The question here is what biaxial strain in the (001) plane brings the density of GeO2 (rutile) to 6.141 g/cm³, to within 0.010 g/cm³. Calculations with PBE+D3(BJ) in VASP 6.6.1 answer it. The settings we could run are -3.6, -2.4, -1.2 and 0 %. Nothing in between was computed.

Starting at 0 % gives 6.042 g/cm³. The value so far is too low. Since stretching a crystal usually lowers its density, the next run goes to -1.2 %, which gives 6.142 g/cm³. That meets the target of 6.141 g/cm³: -1.2 % gives 6.142 g/cm³, after two runs in total.